Which of 13 films that contain palladium has a maximum atomic spin moment of 0.978 μB, within 0.100 μB? To answer this, we calculate the maximum atomic spin moment with PBEsol in GPAW 26.7.0, one candidate at a time. We begin with what is already known. Earlier calculations provide the density of states near the Fermi level for every candidate, and these values are collected here.

```json
[
  {"candidate": "FeNi2Pd2Pt(100)", "crystal structure": "C2", "film": "8.7 Å", "DOS within 0.2 eV of the Fermi level (states/eV per atom)": 1.13},
  {"candidate": "CoPdGe(100)", "crystal structure": "P4/nmm", "film": "3.6 Å", "DOS within 0.2 eV of the Fermi level (states/eV per atom)": 1.04},
  {"candidate": "MnPdGe(10-10)", "crystal structure": "P-62m", "film": "4.1 Å", "DOS within 0.2 eV of the Fermi level (states/eV per atom)": 0.57},
  {"candidate": "MnCoNiPd(110)", "crystal structure": "Pmm2", "film": "8.5 Å", "DOS within 0.2 eV of the Fermi level (states/eV per atom)": 0.98},
  {"candidate": "Fe2PdPt(110)", "crystal structure": "Pmmm", "film": "6.5 Å", "DOS within 0.2 eV of the Fermi level (states/eV per atom)": 0.87},
  {"candidate": "Co4PdIr(110)", "crystal structure": "–", "film": "7 Å, Ir at the surface", "DOS within 0.2 eV of the Fermi level (states/eV per atom)": 1.28},
  {"candidate": "Ni3Pd2Pt(100)", "crystal structure": "–", "film": "13 Å, Pt at the surface", "DOS within 0.2 eV of the Fermi level (states/eV per atom)": 1.68},
  {"candidate": "Ni2Au5Pd3(001)", "crystal structure": "–", "film": "12 Å, Ni at the surface", "DOS within 0.2 eV of the Fermi level (states/eV per atom)": 1.13},
  {"candidate": "Ni4Pd(001)", "crystal structure": "C2/m", "film": "10.6 Å", "DOS within 0.2 eV of the Fermi level (states/eV per atom)": 1.71},
  {"candidate": "Ni2Pd(100)", "crystal structure": "Immm", "film": "6.5 Å", "DOS within 0.2 eV of the Fermi level (states/eV per atom)": 1.79},
  {"candidate": "NiPd(10-10)", "crystal structure": "R-3m", "film": "5.4 Å", "DOS within 0.2 eV of the Fermi level (states/eV per atom)": 1.67},
  {"candidate": "Ni2CuPd(001)", "crystal structure": "–", "film": "9 Å, Cu at the surface", "DOS within 0.2 eV of the Fermi level (states/eV per atom)": 1.45},
  {"candidate": "VPd3(100)", "crystal structure": "I4/mmm", "film": "7.6 Å", "DOS within 0.2 eV of the Fermi level (states/eV per atom)": 1.01}
]
```

In earlier results for films that contain palladium, the density of states near the Fermi level and the maximum atomic spin moment have mostly moved in opposite directions, so that a higher density of states near the Fermi level usually means a smaller maximum atomic spin moment. We follow this pattern when choosing the next candidate.

1. First we calculate VPd3(100) and obtain 1.236 μB.
2. This is above the target. A higher density of states near the Fermi level should help. FeNi2Pd2Pt(100) has a density of states near the Fermi level of 1.13 states/eV per atom, and its result is 3.083 μB.
3. The result for FeNi2Pd2Pt(100) moved away from the target, against the rule of thumb. So the density of states near the Fermi level is not all that counts. The search continues. Since the value is too high, I chose Ni2Pd(100), with a density of states near the Fermi level of 1.79 states/eV per atom, which is higher. The result is 0.847 μB.
4. Joining the last two results with a straight line points to a density of states near the Fermi level near 1.75 states/eV per atom. The closest remaining candidate is Ni4Pd(001), at 1.71 states/eV per atom, which yields 0.819 μB.
5. Here the result for Ni4Pd(001) went the wrong way, against what the rule of thumb suggests. The density of states near the Fermi level is therefore not all that counts. We continue with the search. As the value falls short of the target, a crystal with a lower density of states near the Fermi level is chosen next. This is NiPd(10-10), at 1.67 states/eV per atom, and the result is 0.928 μB.

Since the result lies within the tolerance of the target, this is the crystal we were searching for.